**Crystals of space group P4/nmm screened for a prescribed mean nearest-neighbour distance**

From a set of 10 crystals of space group P4/nmm, a crystal with a mean nearest-neighbour distance of 2.6603 Å, allowing a deviation of 0.0300 Å, is to be found. Each candidate is calculated individually in CP2K 2026.2 at the optB88-vdW level.

For all candidates, the mean atomic mass is available in advance, as listed below.

| candidate | mean atomic mass (u) |
|---|---|
| LaGaPd2Sb | 108.6 |
| HfSiS | 79.5 |
| LaPd2Sb2 | 119.1 |
| SrRuN2 | 54.2 |
| BaClF | 63.9 |
| CuO | 39.8 |
| HfTaSi | 129.2 |
| CdSnO2 | 65.8 |
| ZrTaSi | 100.1 |
| PtSO | 81.0 |

For crystals of space group P4/nmm, it is known from earlier results that a higher mean atomic mass is mostly accompanied by a larger mean nearest-neighbour distance. This trend is used to select the next candidate. For LaGaPd2Sb, the first candidate, the calculated mean nearest-neighbour distance is 2.7712 Å. This result is above the target, so a crystal with a lower mean atomic mass is taken next: ZrTaSi, whose mean atomic mass is 100.1 u. It gives 2.7546 Å. A linear estimate from the last two results places the target near a mean atomic mass of 51.8 u. The closest remaining candidate is SrRuN2, at 54.2 u, which yields 2.1097 Å. The last result falls short of the target. A candidate with a higher mean atomic mass is therefore calculated: PtSO (81.0 u), which yields 2.3106 Å. The search was concluded without a match after four runs. Based on the results obtained and the rule used to guide the search, the sought crystal is expected to have a mean atomic mass between 81.0 u and 100.1 u, but none of the untried candidates falls within this range. The closest result was obtained for ZrTaSi, with 2.7546 Å.